Among 10 crystals that contain lead, I search for a bulk modulus of 42 GPa within 5 GPa, using SevenNet-0 in SevenNet 0.13.0 for one candidate after another.

The table gives the mean nearest-neighbour distance of each candidate, taken from earlier calculations.

```
candidate           mean nearest-neighbour distance (Å)
Nb2PbS (Imm2)                                    2.5715
BaSr2PbHF7 (Pm)                                  2.4626
AlAu2PbO4 (P-3m1)                                2.0735
CaV2PbO6 (P4/mmm)                                2.0885
Pb6SeS5 (P2/m)                                   3.0099
SrHf2PbO6 (P4/mmm)                               2.2440
SnPb2SeS2 (Cm)                                   2.9076
TiSiPb2O6 (P4/mmm)                               2.0295
La4SnPb3O4 (I4mm)                                2.6478
BaHf2PbO6 (P4/mmm)                               2.2578
```

Earlier results for crystals that contain lead show that those with a larger mean nearest-neighbour distance mostly have a lower bulk modulus. I used this to choose among the candidates. Starting with TiSiPb2O6, I obtain a bulk modulus of 175 GPa. To bring the value down, I pick SnPb2SeS2, with a larger mean nearest-neighbour distance (2.9076 Å), and get 42 GPa. With this result, the search is complete. This is the crystal I was after.